Tuning the lattice parameter c of Hf2CoNi2Si4 (Imm2) by pressure

The question is at which pressure the lattice parameter c of Hf2CoNi2Si4 (Imm2) reaches 9.226 Å, within 0.070 Å. Calculations with PET-OMat-S in UPET answer it. Runs are available only at 0, 3, 6 and 12 GPa.

The search starts at 3 GPa. The result is 10.881 Å. The last result was too high. The next setting was chosen on the side indicated by a known effect. That effect is that pressure usually shortens the lattice parameters. With 6 GPa, the value is 9.439 Å. The step went the right way. It did not reach the target, so 12 GPa is next. It gives 9.267 Å. The target of 9.226 Å is reached within the tolerance. The search ends here after three runs.